Finding a crystal with a given density among crystals that contain osmium

Which of 12 crystals that contain osmium has a density of 5.814 g/cm³, within 0.400 g/cm³? The density is calculated for one candidate at a time with PBE in VASP. For every candidate, the mean atomic mass is already known. It is listed in the table below.

```
candidate           mean atomic mass (u)
Na4Os (P-43m)                         56
Li3Os (P-3m1)                         53
TiOs2 (fluorite)                     143
TiOs4Sb (F-43m)                      155
CdOs3 (Cu3Au type)                   171
PrOs4B (P4/mmm)                      152
Al3Os (I4/mmm)                        68
TiOs (CsCl type)                     119
TmOsH (P4/nmm)                       120
Ba3PdOs (Pm-3m)                      142
Li3Os (Cu3Au type)                    53
OsTe (Fd-3m)                         159
```

To decide which candidate to try, we use what is known about crystals that contain osmium. Earlier results show that those with a higher mean atomic mass mostly have a higher density.

1. Starting with Al3Os, we obtain 7.753 g/cm³.
2. This is too high, so the next candidate should have a lower mean atomic mass. We take Li3Os (P-3m1), whose mean atomic mass is 53 u. It gives 5.814 g/cm³.

This result is within the tolerance, so this is the crystal being sought.